Using VASP with r2SCAN, several runs were made to find the share of Br replaced by I at which CaBr2 (Pnnm) has a mean nearest-neighbour distance of 3.0837 Å, allowing a difference of 0.0200 Å. Calculations can only be carried out at the following settings: 0, 12.5, 62.5, 75 and 100 %.

A first run is made at 0 %, and it gives 2.9000 Å. Since the first result was too low and it came from the setting at the very end of the range, the search had to move in the only direction left. This led to 12.5 %, which gave 2.9145 Å. This moved in the right direction, but not by enough. A run further on, at 62.5 %, gives 3.0002 Å. The result is closer but still short of the target, so the next run is at 75 %, further in the same direction. It gives 3.0278 Å. Since the last step was in the right direction but too small, the next run is made at 100 %. The value there is 3.1343 Å. The search ends without a match. The results for 75 % and 100 % bracket the target of 3.0837 Å, but both are outside the tolerance, and there is no setting between them. The nearest result is 3.1343 Å, from 100 %. Drawing a straight line between the two results gives an estimate of about 88 % for the target.